## Finding the biaxial strain in the (010) plane that gives La2TaSbO8 (Cm) its target mean nearest-neighbour distance

We want the biaxial strain in the (010) plane at which the mean nearest-neighbour distance of La2TaSbO8 (Cm) comes to 2.033 Å, give or take 0.001 Å, and we are finding it with PBEsol in the unnamed plane-wave code. Only -1, 0, +1 and +2 % are open to us as settings for the runs.

We started at +2 % and got 2.039 Å. Our current value is too high, and stretching a crystal usually moves its atoms apart. That tells us which side to search, so the next setting was +1 %, giving 2.033 Å. This meets the target of 2.033 Å within the tolerance, and the search is finished.